## Which share of S replaced by Se gives HgS (zinc blende) the mean nearest-neighbour distance we want

Here's the question. At what share of S replaced by Se does the mean nearest-neighbour distance of HgS (zinc blende) reach 2.5582 Å, within 0.0030 Å? We answer it with Stillinger-Weber calculations in LAMMPS 22 Jul 2025. Runs are possible at 0, 25, 50, 75 and 100 %. That's the full list.

We start at 0 %. That gives 2.5366 Å.

Too low at the extreme setting. So we can drop that end and look only the other way. 50 % is next. The result is 2.5663 Å.

Put a straight line through those two points. The target sits at roughly 36 %. We run 25 %, the nearest setting, and get 2.5512 Å.

So the search ends without a match. The target is 2.5582 Å. It sits between 25 % and 50 %. There is no setting between those two. The best we have is 25 %, which gives 2.5512 Å. A linear estimate puts the target at about 37 %.